This search looks for the biaxial strain in the (100) plane that gives TiCu (P4/nmm) a volume per atom of 14.055 Å³. The tolerance is 0.030 Å³. Each run uses r2SCAN+D3(BJ)-ATM in the unnamed plane-wave code. The search is limited to -2.4, -1.2, 0, +1.2 and +2.4 %. Runs cannot be made at any other setting.

At -2.4 %, the first calculation gives 13.655 Å³. The value so far is too low. It is known that stretching a crystal usually gives it more volume. The next setting is therefore 0 %. It gives 13.928 Å³.

The last two runs define a straight line. It meets the target near +1.1 %. The run is made at +1.2 %, the nearest setting, and gives 14.062 Å³. That is close enough to 14.055 Å³. No further runs are needed.